### Setting the mean nearest-neighbour distance of AlInP2 (R3m) through the biaxial strain in the (0001) plane

Which biaxial strain in the (0001) plane gives AlInP2 (R3m) a mean nearest-neighbour distance of 2.3757 Å, within 0.0020 Å? Runs with LDA in SIESTA settle the question. Calculations are available only at the following settings: -4.5, -3, -1.5 and 0 %.

The search begins at 0 %, with a result of 2.4007 Å. It is known that stretching a crystal usually moves its atoms apart. As the value is too high, the search moves to -3 % and obtains 2.3771 Å. The value falls inside the tolerance around the target, 2.3757 Å, and the search ends.